Target: a density of 3.38 g/cm³, within 0.40 g/cm³, among 14 crystals that contain carbon. Candidates are computed one by one using PET-OMat-S in UPET. The known mean atomic mass of each candidate:

| candidate | mean atomic mass (u) |
|---|---|
| Si2CN4 (Aea2) | 17.7 |
| Ti3WCN (Imm2) | 58.9 |
| ZrSi5Ge3C3 (Pm) | 40.5 |
| Si5Ge5SnC (Cm) | 52.9 |
| Ta3VWC5 (R3m) | 83.8 |
| TaWCN (Pmm2) | 97.7 |
| Ta5MoC3N3 (Imm2) | 89.9 |
| YScC3N6 (Cm) | 23.1 |
| Sc2BC2 (I4/mmm) | 24.9 |
| Zr2Hf4CN5 (Cm) | 81.5 |
| Si3Ge2PbC2 (Amm2) | 57.6 |
| Ti2V2CN (I-4m2) | 37.3 |
| Hf4Mo3C3N4 (I4mm) | 78.1 |
| Zr2Hf2CN3 (R-3m) | 74.2 |

Earlier results show that, for crystals that contain carbon, the density is mostly higher when the mean atomic mass is higher. This guides which candidate comes next.

The first candidate is Ti3WCN, with a density of 7.63 g/cm³.

Too high. Next is Ti2V2CN, with the lower mean atomic mass of 37.3 u, giving 5.06 g/cm³.

From a straight line through the last two points, the mean atomic mass should be near 23.2 u. We choose YScC3N6, with 23.1 u, and obtain 3.17 g/cm³.

This lies close enough to the target of 3.38 g/cm³, which makes this crystal the answer.